Calculations with PBEsol, performed in the unnamed code, are used to locate the strain along [001] under uniaxial stress at which Ti3Al2Ni3 (Pm) has a uniaxial stress of 4.058 GPa, within 0.400 GPa. Within this study, a crystal can be computed at -2, -1, +1 and +2 % only.

The first run, at -2 %, gives -4.679 GPa. It is well established that more stretching needs more tensile stress. As the current result was too low, the setting -1 % was the sensible next choice, and it returned -2.216 GPa. A straight line through the last two runs reaches the target at about +1.5 %. The nearest available setting is +2 %, which gives 3.868 GPa. The value is acceptably close to 4.058 GPa, and no further runs are required.